The question is at which biaxial strain in the (010) plane the mean nearest-neighbour distance of PtSi (Pnma) comes to 2.4109 Å to within 0.0008 Å. It is answered by calculations with PBEsol in VASP 6.6.1. The available settings are limited to -2.25, -1.5, -0.75 and 0 %, and each run uses one of these.

Run 1, at 0 %, gives 2.4220 Å. At this stage the result is too high, and stretching a crystal usually moves its atoms apart. Setting -0.75 % is therefore run next. It gives 2.4165 Å.

A straight line through the last two runs reaches the target at about -1.51 %. The nearest available setting is -1.5 %, which gives 2.4114 Å. The result agrees with the target of 2.4109 Å to within the tolerance, so the search is complete after three runs.